## Finding the biaxial strain in the (001) plane that gives Ba2SrTi3O9 (Cmmm) a chosen in-plane stress

Our target is an in-plane stress of -10.191 GPa for Ba2SrTi3O9 (Cmmm), within 0.900 GPa. We vary the biaxial strain in the (001) plane and calculate each setting with SevenNet-l3i5 in SevenNet 0.13.0. We treat the settings as a discrete list: -3, -1.5, +1.5 and +3 %. A run at any value outside this list is not possible.

We begin at +1.5 %, which gives 4.317 GPa.

The value so far is too high. Since more stretching needs more tensile stress, we move to -3 %, which gives -10.648 GPa.

That value lies close enough to the target, -10.191 GPa, and we stop after two runs.